Finding a crystal with a chosen volume per atom among crystals that contain germanium

Using CP2K with PBE+D3(BJ), I determine which of 11 crystals that contain germanium has a volume per atom of 11.05 Å³, to within 0.70 Å³, by calculating one candidate after another.

The table lists the known mean atomic mass of each candidate.

| candidate | mean atomic mass (u) |
|---|---|
| GeSnPbC (R3m) | 103 |
| Sr4GeBr4 (P-43m) | 83 |
| GeSeS (Ima2) | 61 |
| GeC (P6_3/mmc) | 42 |
| GeSn4C3 (Amm2) | 73 |
| SiGeSn2O8 (Cmm2) | 39 |
| Si4GeC3 (P-4m2) | 28 |
| GeSn2Se6 (C2/m) | 87 |
| GeSnCO (R3m) | 55 |
| SiGeSn2 (P-4m2) | 85 |
| Li2GeO3 (Cmc2_1) | 22 |

Guide for the search: among crystals that contain germanium, earlier results show that a higher mean atomic mass mostly comes with a larger volume per atom.

For the first candidate, GeSn4C3, the result is 19.38 Å³.

Too high. The next candidate has a lower mean atomic mass: GeC (42 u). The result is 17.56 Å³.

The last value is too high. I continue with Si4GeC3, whose mean atomic mass of 28 u is lower, and get 12.23 Å³.

A straight line through the last two results puts the target at a mean atomic mass of about 25 u. Among the remaining candidates, Li2GeO3 comes nearest (22 u). It gives 10.62 Å³.

The result is close enough to 11.05 Å³, so this crystal is my answer.